### Volume per atom of Hf4TiC5 (Immm) as a function of biaxial strain in the (100) plane

We look for the biaxial strain in the (100) plane at which Hf4TiC5 (Immm) has a volume per atom of 11.947 Å³, within 0.030 Å³. The runs use PBEsol in Quantum ESPRESSO 7.5. Admissible settings: -1.6, -0.8, 0, +0.8 and +1.6 %. No intermediate values can be computed.

At 0 %, the first run yields 11.815 Å³. The value so far is too low. Since stretching a crystal usually gives it more volume, the next run uses +0.8 %. It gives 11.958 Å³. The tolerance is met, so no further run is needed.